Runs with B3LYP in the unnamed code are used to find the biaxial strain in the (10-10) plane at which AlGaCu2O4 (P-3m1) has a band gap of 2.867 eV, to within 0.020 eV. The geometries were taken from an earlier relaxation with PBEsol. Calculations are available only at the following settings: 0, +1.2, +2.4 and +3.6 %.

Starting at +1.2 %, the result is 3.175 eV.

That exceeds the target, but one point alone does not indicate which way to go. A second run at +3.6 % gives 2.876 eV.

This value is acceptable, being within the tolerance, and the search concludes with two runs in all.